Finding the strain along [010] under uniaxial stress at which TiNbW2Si4 (Pmm2) has the desired volume per atom

Calculations with PBEsol, run in Quantum ESPRESSO 7.5, are used to find the strain along [010] under uniaxial stress that gives TiNbW2Si4 (Pmm2) a volume per atom of 14.72 Å³ within 0.01 Å³. The runs are restricted to the settings -1, 0, +1 and +2 %. Intermediate values cannot be computed.

The initial run at 0 % gives a value of 14.69 Å³. It is known that stretching a crystal usually gives it more volume. With the current value too low, this points to +2 % as the next setting, which gives 14.77 Å³. The last two runs, joined by a straight line, point to about +0.8 %. At +1 %, the nearest setting available, the result is 14.73 Å³. This value meets the tolerance, and no further runs are needed.

The runs described above are tabulated here in chronological order.

| strain (%) | volume per atom (Å³) |
|---|---|
| 0 | 14.69 |
| 2 | 14.77 |
| 1 | 14.73 |